## Pressure required for a target density in Al2Ga6Te3Se3S2 (Pm)

Calculations with PBE+D3(BJ) in GPAW 26.7.0 were used to find the pressure at which the density of Al2Ga6Te3Se3S2 (Pm) came to 5.15 g/cm³, to within 0.03 g/cm³. Runs were available for 0, 1.5, 3, 4.5 and 6 GPa, and only for these.

At 6 GPa, the starting point, the result was 5.30 g/cm³. It is known that pressure raises the density. With the value too high, 3 GPa was chosen next and gave 5.03 g/cm³.

Taking a straight line through the previous two runs, the target lay at about 4.3 GPa. 4.5 GPa was the nearest setting available and gave 5.17 g/cm³. The result lay within the tolerance of the target, so no further runs were made.